# Screening point defects in crystals that contain selenium by change in volume per atom

To find which of 8 point defects in crystals that contain selenium has a change in volume per atom of 1.670 %, within 0.100 %, we run MACE-MPA-0+D3(BJ) calculations in MACE on one candidate at a time. Here is the distance to the site's neighbours of each candidate, as found in earlier calculations.

| candidate | crystal structure | defect | mean distance to neighbours (Å) |
|---|---|---|---|
| Mo4Te2Se3S3 | P3m1 | 25% Sb | 2.624 |
| W3MoTe4Se4 | P3m1 | P-doped, cell of 36 atoms | 2.411 |
| ZnPbSeS | P3m1 | 25% Al | 2.376 |
| Ga6In2TeSe7 | P3m1 | 16.7% Sn | 2.768 |
| Sn2SeS3 | P3m1 | 8.33% Br, −1% biaxial strain in the (0001) plane | 2.860 |
| GaInSe2 | P-3m1 | Cd-doped, −1.2% biaxial strain in the (0001) plane, cell of 32 atoms | 2.674 |
| Ga2In6Se5S3 | P3m1 | 5.56% Pb | 2.660 |
| Ga2SeS | R3m | Cl-doped, cell of 28 atoms | 2.468 |

Earlier results for point defects in crystals that contain selenium show that those with a larger distance to the site's neighbours mostly have a larger change in volume per atom. We use this to guide the choice.

Candidate one is Cl-doped Ga2SeS, and its change in volume per atom is -1.262 %.

This lies below the target. A crystal with a larger distance to the site's neighbours comes next, namely Ga2In6Se5S3 with 5.56% Pb (2.660 Å), and the result is 0.154 %.

That is too low, so the next crystal should have a larger distance to the site's neighbours: Ga6In2TeSe7 with 16.7% Sn, with 2.768 Å. It gives 0.968 %.

Since the value is too low, the next candidate has a larger distance to the site's neighbours: Sn2SeS3 with 8.33% Br with 2.860 Å, giving 1.672 %.

The answer is Sn2SeS3 with 8.33% Br, with 1.672 %.